At which share of Sc replaced by Y does the density of states near the Fermi level of Sc2AsTe (R-3m) come to 0.457 states/eV per atom within 0.004 states/eV per atom? This was determined from a series of r2SCAN calculations performed with the unnamed code. Runs are available at 0, 33.3, 50, 83.3 and 100 % and at no other settings.

The first run, at 83.3 %, gives 0.391 states/eV per atom. This is too low, and since a single run does not indicate which direction to take, a second run was performed at 50 %. It gives 0.431 states/eV per atom. A straight line through the last two runs reaches the target at about 28 %. The nearest available setting is 33.3 %, which gives 0.445 states/eV per atom. The previous step fell short of the target while moving the right way. The next setting, 0 %, gives 0.464 states/eV per atom. Neither 0 % nor 33.3 %, which are neighbours among the available settings, gives a result within the tolerance, although the target of 0.457 states/eV per atom lies between the two. The closer is 0 %, at 0.464 states/eV per atom. A straight-line estimate between the two results places the target at approximately 12 %.

For completeness, the calculations are collected in the following table in chronological order.

```
share replaced (%),DOS within 0.4 eV of the Fermi level (states/eV per atom)
83.3,0.391
50,0.431
33.3,0.445
0,0.464
```